The search covers 15 crystals that contain lead, looking for a maximum zone-centre phonon frequency without LO shift of 679.8 cm⁻¹ within 20.0 cm⁻¹, and each candidate is calculated individually with SevenNet-l3i5 in SevenNet. Earlier calculations already give the volume per atom for every candidate, as listed here:

\begin{tabular}{lrr}
\hline
candidate & structure & volume per atom (Å³) \\
\hline
Rb2Pb3Bi & R-3m & 38.193 \\
Sr2GePbO6 & Fm-3m & 13.543 \\
CaSn2PbO6 & Fm-3m & 13.747 \\
WSi2PbO8 & Pmmm & 10.882 \\
ZrSn2Pb3O9 & Pmm2 & 14.602 \\
Zr2Pb2Se5S & Amm2 & 30.496 \\
PbO2 & rutile & 14.665 \\
TaPb2SbS6 & C2/m & 25.027 \\
Sc2ZrPbO6 & I-42m & 12.867 \\
SiSnPbC & P3m1 & 22.675 \\
Sr2NbPbO6 & P4/mmm & 15.234 \\
Sr2ZrPbO6 & Pmm2 & 15.449 \\
BaZr2PbO6 & P4/mmm & 15.180 \\
ZrNbPb2O6 & I4mm & 14.573 \\
Al2SnPbO6 & P-3m1 & 12.493 \\
\hline
\end{tabular}

Earlier results for crystals that contain lead show that those with a larger volume per atom mostly have a lower maximum zone-centre phonon frequency without LO shift, which helps guide the choice of the next candidate.

1. First up is TaPb2SbS6, with a result of 377.6 cm⁻¹.
2. That is too low, so the next candidate should have a volume per atom that is smaller: CaSn2PbO6, with 13.747 Å³. It gives 775.5 cm⁻¹.
3. The last two results, joined by a straight line, suggest a volume per atom of about 16.460 Å³. That makes Sr2ZrPbO6 the next choice, with 15.449 Å³, and it returns 673.6 cm⁻¹.

This is the crystal we were looking for, so the search stops here.